Setting the volume per atom of SiGe3 (P3m1) by varying the biaxial strain in the (0001) plane

Using the chgnet package with CHGNet 0.3.0, runs at several settings were made to find the biaxial strain in the (0001) plane at which the volume per atom of SiGe3 (P3m1) is 23.434 Å³, within 0.020 Å³. Only the settings 0, +1, +2 and +3 % were available for the runs.

I started with a run at 0 %, which gives 22.952 Å³. Physics gives a clear hint here: stretching a crystal usually gives it more volume. With the value too low, the next setting to try was +1 %, and it produced 23.125 Å³. A linear estimate from the last two runs puts the target near +2.8 %, so I chose the nearest available setting, +3 %, where the result is 23.442 Å³. As this falls within the allowed deviation from 23.434 Å³, the search stopped here, having taken three runs in total.